**Ionisation energy among films with (001) faces**

Question: which of 11 films with (001) faces has an ionisation energy of 5.79 eV, within 0.10 eV? The ionisation energy is calculated with PBEsol in Quantum ESPRESSO, one candidate at a time. Below is the band gap for each candidate, taken from earlier calculations.

| candidate | crystal structure | film | band gap (eV) |
|---|---|---|---|
| ZnO(001) | rock salt | 14.9 Å | 0.81 |
| TiGe2O6(001) | C2 | 5.8 Å | 2.37 |
| PdPtSe4(001) | P2_1/c | 11.8 Å | 0.20 |
| CdSe2O5(001) | C2/c | 5.2 Å | 3.31 |
| NaAgCl2(001) | – | 11 Å, Na at the surface | 1.67 |
| MgC2(001) | I4/mmm | 8.4 Å | 2.32 |
| PbTe(001) | rock salt | 9.6 Å | 0.75 |
| ZrSO(001) | P2_13 | 11.4 Å | 1.92 |
| AgReO4(001) | I4_1/a | 8.5 Å | 1.94 |
| TiGeO4(001) | P-42_1m | 17.6 Å | 1.50 |
| NaAsClF5(001) | – | 8 Å, Cl at the surface | 3.63 |

Earlier results for films with (001) faces show a trend. Those with a larger band gap mostly have a higher ionisation energy. This guides the choice. First candidate: PdPtSe4(001), giving 4.67 eV. Too low. Next comes a crystal with a larger band gap, ZnO(001) (0.81 eV). Result: 5.17 eV. A straight line through the last two results puts the target at a band gap of about 1.57 eV. Of the candidates left, TiGeO4(001) comes nearest, at 1.50 eV. It gives 5.75 eV. This is the crystal that was sought.